**Finding the pressure for a target lattice parameter c in HfNb2N3 (P-3m1)**

The task is to find the pressure that gives HfNb2N3 (P-3m1) a lattice parameter c of 7.65 Å. The result may differ from the target by 0.01 Å. Each run uses PBEsol in Quantum ESPRESSO 7.5. Runs can be carried out at 0, 2.5, 5 and 7.5 GPa and at no other settings.

The first setting tried is 7.5 GPa. The calculation gives 7.60 Å. The last value was too low. It is known that pressure usually shortens the lattice parameters. We therefore try 5 GPa. With this setting the result is 7.61 Å. The last step moved toward the target but fell short. So the next setting is 0 GPa, further along. The result is 7.65 Å. This value is close enough to 7.65 Å. The search ends after three runs.